The question is which of 9 crystals with the cubic perovskite structure has a Grüneisen parameter of 0.90, within 0.03. The Grüneisen parameter is calculated one candidate at a time with PET-OMAD-S in UPET 0.3.1. The bulk modulus of each candidate is known from earlier calculations. The values are listed below.

```
candidate  bulk modulus (GPa)
KTaO3                   192.7
CsCaF3                   52.6
CsCaH3                   23.7
BaTaO3                  192.3
RbMgF3                   71.7
KMgF3                    72.0
CsCdF3                   61.5
RbZnF3                   77.8
KMgH3                    35.5
```

Among crystals with the cubic perovskite structure, a higher bulk modulus mostly goes with a larger Grüneisen parameter. The search uses this rule to choose the next candidate. The calculation for RbZnF3 comes first. It yields 1.64. The target is lower than this result. A candidate with a lower bulk modulus is therefore chosen. CsCaH3, at 23.7 GPa, gives 0.89. This matches the target of 0.90 within the tolerance. It is the crystal that was sought.